**Finding the biaxial strain in the (111) plane that gives AsTe (rock salt) the wanted density**

For AsTe (rock salt), we want the biaxial strain in the (111) plane at which its density equals 6.751 g/cm³ within 0.004 g/cm³. Runs with LDA in CP2K settle this. The settings available for the runs were -1, -0.5, 0, +0.5 and +1 %, and no others.

We start at 0 %, which gives 6.769 g/cm³. The value so far is too high. Since stretching a crystal usually lowers its density, the next setting should lie on the side that corrects this, so we try +0.5 %, which gives 6.751 g/cm³. Since the result now agrees with the target within the tolerance, no further runs are needed.